We seek, among 10 crystals that contain phosphorus, one whose longitudinal speed of sound is 5.742 km/s within 0.070 km/s, calculating the longitudinal speed of sound of one candidate at a time with HSE06 in VASP. Earlier calculations give the following values of volume per atom for the candidates.

\begin{tabular}{lr}
\hline
candidate & volume per atom (Å³) \\
\hline
CsZnP (P-6m2) & 28.6 \\
InP (wurtzite) & 25.6 \\
SrMg2AsP (P3m1) & 24.0 \\
MgSiP2 (I-42d) & 20.7 \\
NbRuP (half-Heusler) & 16.1 \\
Mg2Ge2SbAs2P (C2) & 25.4 \\
GaP (wurtzite) & 20.3 \\
AlCdPS (R3m) & 22.5 \\
CaMg2AsP (P3m1) & 22.4 \\
Mg2SiPbP4 (I-4) & 23.4 \\
\hline
\end{tabular}

Among crystals that contain phosphorus, a larger volume per atom has mostly gone with a lower longitudinal speed of sound in earlier results. The choice of candidate follows this trend.

1. First, CaMg2AsP. Result: 6.281 km/s.
2. Too high. Next candidate, larger in volume per atom: SrMg2AsP (24.0 Å³), with 5.737 km/s.

This crystal is the one sought, and the search ends.